Which of 10 films that contain phosphorus has an electron affinity of 5.166 eV, within 0.060 eV? The electron affinity is calculated with rSCAN in VASP 6.6.1, one candidate at a time. All structures had been relaxed with PBEsol first. From earlier calculations, the candidates have the following band gaps.

```
candidate        crystal structure    film  band gap (eV)
Al5As2P3(100)                 Imm2   7.9 Å          1.607
Ga2AsP(010)                     Cm   5.9 Å          1.157
AlGaSbP(11-20)                 R3m   8.2 Å          1.102
Al2SbP(11-20)                  R3m   8.2 Å          1.107
GaInP2(100)                 Pmn2_1   8.0 Å          1.592
Al2PN(11-20)                   R3m   3.5 Å          3.076
Al2AsP(11-20)                  R3m   5.9 Å          0.511
AlInP2(11-20)                 P3m1   8.0 Å          2.044
Ga3In2P5(11-20)                R3m   7.9 Å          1.538
NaLi5P2(11-20)                P3m1  10.8 Å          1.502
```

In earlier results for films that contain phosphorus, band gaps and electron affinities mostly move in opposite directions, a larger band gap going with a smaller electron affinity. This guides the choice. AlInP2(11-20) comes first and yields 3.837 eV. The result is too low. AlGaSbP(11-20), with the smaller band gap of 1.102 eV, follows and gives 4.187 eV. Below the target, so a smaller band gap is needed: Al2AsP(11-20), at 0.511 eV, gives 5.203 eV. This crystal is therefore the answer, found after three runs.